This section determines the number of layers at which HfSeS (P3m1) has an electron affinity of 4.60 eV, to within 0.01 eV, using HSE06@PBE calculations in GPAW 26.7.0. I took the structures from an earlier relaxation with PBE+D3(BJ). Only a fixed set of settings could be run, namely 1, 2, 3 and 5 layers.

The starting point was 2 layers, where the value came out as 4.67 eV. Too high a value and no indication of direction led to a second run, at 5 layers, which yielded 4.72 eV. The last step went the wrong way, so I moved to 1 layer, on the other side, which gave 4.60 eV. This falls within the tolerance, and the search was complete.